Tuning the mean nearest-neighbour distance of B2PN (P-4m2) by biaxial strain in the (001) plane

The aim was to find the biaxial strain in the (001) plane that brings the mean nearest-neighbour distance of B2PN (P-4m2) to 1.7304 Å, within 0.0007 Å. I calculated it with PET-MAD-S 1.6+D3(BJ) in UPET 0.3.1. My runs can be set up at -1.5, -1, -0.5 and 0 % and nowhere else.

The first run, at 0 %, gives 1.7446 Å. So far the value is too high. Since stretching a crystal usually moves its atoms apart, I moved to -1 %, which gives 1.7351 Å.

A straight line through the two latest runs points to about -1.49 %. The nearest available setting is -1.5 %, where I obtained 1.7305 Å. That result lies close enough to the target of 1.7304 Å, and the search stops after three runs.